The question for ZrMoS4 (P2/m) is which pressure gives a lattice parameter b of 3.433 Å within 0.005 Å. Runs with optB88-vdW in CP2K settle it. The available runs cover 0, 2, 4 and 8 GPa and no other settings.

The search begins at 4 GPa, which gives 3.381 Å.

The value so far is too low. Since pressure usually shortens the lattice parameters, the next run moves to 2 GPa. It gives 3.405 Å.

The straight line through the last two results meets the target at roughly -0.3 GPa. Running at the nearest setting, 0 GPa, gives 3.432 Å.

With this, the target is met and the search is complete.